For Al2Cu2TeS3 (C2), the mean nearest-neighbour distance depends on biaxial strain in the (100) plane. The aim is a value of 2.3263 Å, within 0.0005 Å. The calculations are done with r2SCAN in the unnamed code. The settings at which a calculation may be performed are restricted to 0, +0.75, +1.5 and +2.25 %.

Start at 0 %. The result is 2.3228 Å. So far the result was too low. It is known that stretching a crystal usually moves its atoms apart. That pointed to +1.5 % as the next setting. The run gave 2.3290 Å. A linear estimate from the last two runs points to about +0.85 %. The run at +0.75 % is the nearest possible. Its value is 2.3260 Å. This is within the tolerance. The search ends here.